At which strain along [100] under uniaxial stress does the density of Ga3In2As5 (C2) come to 5.245 g/cm³, within 0.004 g/cm³? Calculations with PBE+D3 in SIESTA 5.4.2 answer this. Runs are possible at -3.6, -2.4, -1.2 and 0 % only.

At 0 %, the first calculation gives 5.220 g/cm³.

The value so far is too low. Since stretching a crystal usually lowers its density, the search moves to -1.2 %, which gives 5.247 g/cm³.

The value falls within the tolerance of the target, which ends the search.

Exactly 5.245 g/cm³ would follow at about -1.11 %, by interpolation between the runs.